We sought, among 16 crystals that contain barium, a crystal with a band gap of 1.52 eV to within 0.20 eV. Candidates were calculated one after another with rev-vdW-DF2 using CP2K. All structures used here were relaxed beforehand with PBEsol. The candidates and their previously known mean atomic mass are as follows.

```
candidate	mean atomic mass (u)
Ba2ZnWO6 (Fm-3m)	62.0
BaScGa8 (C2/m)	74.0
BaZr2SnO6 (P4/mmm)	53.4
Ba2ScNbO6 (Pmm2)	50.9
Ba3ZrTi2O9 (P4mm)	49.5
Ba2TiSnO6 (Amm2)	53.7
BaS2 (C2/c)	67.2
BaFe2As2 (I4/mmm)	79.8
BaZnAsF (P4/nmm)	74.2
Ba2ZrTiO6 (Amm2)	51.0
BaCa2F6 (P-3m1)	36.8
Ba2ScCu3O7 (Pmmm)	47.9
BaCu2As2 (I4/mmm)	82.9
BaSrTi2O6 (P4/mmm)	41.7
BaAl2Te4 (I422)	100.2
BaMg2F6 (P-3m1)	33.3
```

Among crystals that contain barium, a higher mean atomic mass has mostly been found together with a smaller band gap in earlier results, and the selection of candidates was guided accordingly. The search started with Ba2TiSnO6, whose band gap comes out as 2.16 eV. As the result exceeds the target, we turned to a crystal with a higher mean atomic mass, namely Ba2ZnWO6 (62.0 u), which yields 3.07 eV. Contrary to the rule of thumb, the result for Ba2ZnWO6 moved away from the target, indicating that the mean atomic mass is not the only factor. To lower the result, we selected a crystal with a higher mean atomic mass: BaZnAsF, at 74.2 u. Its calculation yields 0.18 eV. A straight line through the two most recent results meets the target at a mean atomic mass near 68.5 u. The nearest remaining candidate, BaS2 with 67.2 u, gives 1.40 eV. The result lies within the tolerance, and this crystal is therefore the one sought.